To find the thickness of a film with (001) faces at which HfO2 (rutile) attains a surface energy of 2.010 J/m², within 0.020 J/m², we performed a series of PBE calculations with SIESTA. Since runs are possible only at 4.9, 8.1, 11.3 and 14.6 Å, the answer is restricted to these values.

We began at 14.6 Å, where the calculation yields 1.871 J/m². The opening run used an extreme setting and fell short of the target. This left settings on only one side to test, so 11.3 Å was tried next and yielded 1.916 J/m². The last step moved the value in the right direction but not far enough, so we continued to 8.1 Å, which gives 2.019 J/m². This is close enough to the target of 2.010 J/m² to fall within the tolerance, which ended the search.